Calculations with PBE in VASP 6.6.1 are used to find the biaxial strain in the (001) plane at which La2Sb (I4/mmm) has a strain normal to the plane of -1.339 %, within 0.100 %. Calculations can be performed at -2, -1, +1 and +2 % only.

Starting at -2 %, the run returns 1.254 %. The current value is too high. Since a crystal that is stretched in a plane usually gets thinner across it, the next run uses -1 %, which gives 0.628 %. The linear estimate from the last two runs is about +2.1 %. The run at +2 %, the closest available setting, gives -1.306 %. The result matches the target -1.339 % within the tolerance, so no further runs are needed.

For reference, the runs described above appear below in the order of execution.

```
strain (%)  normal strain (%)
-2                      1.254
-1                      0.628
2                      -1.306
```